### Finding a target mean nearest-neighbour distance among crystals that contain gold

Question: which of 9 crystals that contain gold reaches a mean nearest-neighbour distance of 1.1560 Å, within 0.0400 Å? Candidates are taken one by one and calculated with r2SCAN+rVV10 in the unnamed code. For every candidate the mean atomic mass is known in advance. It is given in the table below.

```
candidate    structure  mean atomic mass (u)
InAu4Sn2Sb      I4/mmm                157.73
Au3Pd       Cu3Au type                174.33
AuPd            P4/mmm                151.69
GaAu5P          P4/mmm                155.08
InAgAu2          I-4m2                154.16
Au5Sn              R32                183.93
CoAuH4O4           P-1                 32.39
NiAuF6             R-3                 46.21
AuSn2             R-3m                144.80
```

Among crystals that contain gold, a higher mean atomic mass has mostly gone with a larger mean nearest-neighbour distance in earlier results. The search uses this to pick candidates.

For InAgAu2, the first candidate, the result is 2.8944 Å. That is above the target, so the next candidate has a lower mean atomic mass: CoAuH4O4, at 32.39 u. It gives 1.1751 Å. That matches the target 1.1560 Å within the tolerance, and the search ends after two runs.